Here we search 10 crystals of two elements for a density of 8.875 g/cm³, allowing 0.200 g/cm³ either way. Every calculation is an EAM run in LAMMPS, made for one candidate before moving on. Each candidate's mean atomic mass is available in advance, and the values are set out below.

| candidate | structure | mean atomic mass (u) |
|---|---|---|
| TaCo3 | R-3m | 89.4 |
| CoPd8 | I4/mmm | 101.1 |
| FeNi2 | P-6m2 | 57.7 |
| CoCu3 | P6_3/mmc | 62.4 |
| Mg2Pb | CdI2 type | 85.3 |
| Fe3Co | Pmma | 56.6 |
| Ni3Pd | P-6m2 | 70.6 |
| TiCu7 | P-6m2 | 61.6 |
| MgPd3 | Cu3Au type | 85.9 |
| Mg3Au | P6_3/mmc | 67.5 |

In earlier results for crystals of two elements, those with a higher mean atomic mass have mostly had a higher density, so we choose candidates with this in mind.

The search opens with Mg2Pb, which gives 5.593 g/cm³. The result is below the target. The next candidate should have a higher mean atomic mass, and CoPd8, at 101.1 u, gives 11.680 g/cm³. From a linear estimate, a mean atomic mass of about 93.8 u should hit the target. Of the remaining crystals, TaCo3 is closest at 89.4 u, and its result is 12.115 g/cm³. The value for TaCo3 lies further from the target than before. The mean atomic mass is evidently not all that counts, and we proceed. Since the value is too high, we choose MgPd3, with a lower mean atomic mass of 85.9 u, and obtain 8.909 g/cm³. This crystal is therefore the one we wanted, found after four runs.